### Tuning the in-plane stress of Si11GeC2 (R3m) by biaxial strain in the (0001) plane

Using PET-OMat-S in UPET, we search for the biaxial strain in the (0001) plane at which Si11GeC2 (R3m) has an in-plane stress of -2.045 GPa, to within 0.400 GPa. Calculations are available only at -2.4, -1.2, +1.2 and +2.4 %.

A first run at -2.4 % returns -4.578 GPa. The value so far is too low. Since more stretching needs more tensile stress, the next run used +1.2 %, which gave 2.226 GPa. A straight line through the two most recent points meets the target near -1.1 %. The run at -1.2 %, the nearest possible setting, yields -2.224 GPa. This value falls within the tolerance, and no further runs are needed.